### Search for a band gap target among crystals that contain lithium

Which of the 9 crystals that contain lithium has a band gap of 2.44 eV, to within 0.20 eV? Calculations with PBE0@PBE in GPAW 26.7.0 answer this, taking one candidate at a time. Crystal structures were relaxed beforehand with LDA. Values of mean atomic mass, already known for all candidates, are as follows.

| candidate | structure | mean atomic mass (u) |
|---|---|---|
| Li8GeO6 | P6_3cm | 14.9 |
| LiBS2 | P3m1 | 20.5 |
| Li6MgCl8 | Fm-3m | 23.3 |
| Li2SnBiAsS6 | P3 | 55.4 |
| Li2TaNbO6 | P4/mmm | 38.4 |
| LiAgS | Cmcm | 49.0 |
| Li2TeO3 | Cc | 31.6 |
| Li8SnO6 | P6_3cm | 18.0 |
| LiBeAs | P4/nmm | 30.3 |

Rule from earlier results, limited to crystals that contain lithium: a higher mean atomic mass mostly goes with a smaller band gap. This rule guides the choice.

Starting with Li8SnO6, the calculated band gap is 5.02 eV.

Too high. Next: LiBeAs, with a higher mean atomic mass (30.3 u). Result: 2.25 eV.

This crystal is the one sought, and the search ends after two runs.